**Exercise: screening crystals that contain selenium for a chosen density**

The task is to find, among 9 crystals that contain selenium, a crystal whose density is 5.228 g/cm³ within 0.200 g/cm³. I run r2SCAN+D3(BJ) in VASP for one candidate after another. For each candidate I already have the mean atomic mass, shown in the table below.

| candidate | structure | mean atomic mass (u) |
|---|---|---|
| TiSnSeS3 | P3m1 | 56.95 |
| Mo2Se3S | P-3m1 | 76.81 |
| HfPtSe4 | C2/m | 114.91 |
| Ga8TeSe6S | Cm | 74.45 |
| Pt8TeSe7 | R3m | 140.06 |
| NbMoSe4 | P-6m2 | 84.12 |
| PtSe2 | CdI2 type | 117.67 |
| GaBi5Te5Se4 | P3m1 | 137.90 |
| Pt2Se3S | Pm | 109.86 |

In earlier results for crystals that contain selenium, the mean atomic mass and the density mostly rise together: a higher mean atomic mass usually means a higher density. I let this guide the search. I start with NbMoSe4. The calculation gives 6.579 g/cm³. Too high. The next candidate should have a lower mean atomic mass, so I pick Ga8TeSe6S (74.45 u), which gives 4.979 g/cm³. I draw a straight line through the last two points and read off a mean atomic mass of about 75.95 u. Among those left, Mo2Se3S (76.81 u) is nearest, and I get 6.446 g/cm³. After three runs, I have not found the crystal I am looking for. The results so far and the rule that guided the search put its mean atomic mass between 74.45 u and 76.81 u, but none of the candidates I have not yet tried falls in that range. The closest result was for Ga8TeSe6S, at 4.979 g/cm³.